The interlayer binding energy of sheets that contain indium and the closest match to a target

An interlayer binding energy of 0.19 J/m², within 0.01 J/m², is the target for a search among 9 sheets that contain indium. The calculations use PET-OMat-S+D3(BJ) in UPET, one candidate after another. Each candidate's layer spacing, as found in earlier calculations, appears in the table below.

\begin{tabular}{lrr}
\hline
candidate & form & layer spacing (Å) \\
\hline
InS & turned 180°, S over S & 8.78 \\
InSbTeSe2 & parallel, Te over Se & 10.36 \\
InTe & parallel, Te over Te & 9.54 \\
GaInS2 & parallel, S over In & 7.88 \\
InSe & parallel, Se over Se & 9.06 \\
GaInSeS & turned 180°, Se over In & 8.05 \\
GaInTeS & turned 180°, S over Ga & 8.16 \\
AlInO3 & turned 180°, O over a deeper O & 7.38 \\
In2SeS & turned 180°, Se over In & 8.22 \\
\hline
\end{tabular}

For sheets that contain indium, earlier results link a larger layer spacing to a lower interlayer binding energy in most cases. The choice of the next candidate follows this trend.

For the first candidate, GaInTeS, the interlayer binding energy comes out as 0.30 J/m². To lower the result, a crystal with a larger layer spacing is taken: InTe (9.54 Å). Its result is 0.17 J/m². A straight line through the two latest results gives about 9.33 Å for the layer spacing. The nearest candidate left, InSe at 9.06 Å, gives 0.19 J/m². Its result meets the target of 0.19 J/m² within the tolerance, and the search among the crystals ends.